The question for Ba3HfTi2O9 (Pmm2) is at which biaxial strain in the (100) plane its band gap reaches 2.519 eV, within 0.004 eV. We are answering it with r2SCAN calculations in VASP 6.6.1. The crystal structures were relaxed beforehand with PBE. The available settings are -2.4, -1.2, 0, +1.2 and +2.4 %, and nothing in between can be run.

We started at 0 % and got 2.552 eV.

Since the value is too high and one run can't show the direction, we checked -2.4 % as well, which gives 2.583 eV.

From the last two points, a straight line hits the target at roughly +2.6 %. The closest setting on offer is +2.4 %, with a result of 2.498 eV.

Following a straight line through the last two runs, the target should be near +1.2 %. At +1.2 %, the nearest setting available, we get 2.521 eV.

We are now within the tolerance of the target, so no further runs are needed. In total the search took four runs.